A wanted mean nearest-neighbour distance for Bi3SbTe6 (Pm), reached by changing the biaxial strain in the (001) plane

Search over biaxial strain in the (001) plane for Bi3SbTe6 (Pm). Target mean nearest-neighbour distance: 3.1027 Å within 0.0020 Å. Each run is a PBE+D3(BJ) calculation in VASP. The choice is limited to 0, +1.5, +3 and +4.5 %. Runs at other settings are not possible.

The search starts at +1.5 %, which gives 3.0793 Å. The result is too low. From physics, stretching a crystal usually moves its atoms apart. That points to +4.5 % as the next setting. +4.5 % gives 3.1029 Å.

The value is within the tolerance. The target was 3.1027 Å. Runs made: two runs. By interpolation, the setting for exactly 3.1027 Å is about +4.47 %.